For Hf (hcp), we vary the thickness of a film with (10-10) faces until the mean nearest-neighbour distance matches 3.0880 Å to within 0.0040 Å, calculated with PET-OMat-S in UPET. Only the settings 5.5, 8.2, 11 and 13.7 Å are admissible for the calculations.

The first run, at 8.2 Å, gives 3.0715 Å. The value is too low. To learn which way to move, a second run at 13.7 Å is made, giving 3.0972 Å. As the target falls between the values at 8.2 Å and 13.7 Å, we try 11 Å, which gives 3.0881 Å. No further adjustment is required, as this result meets the tolerance.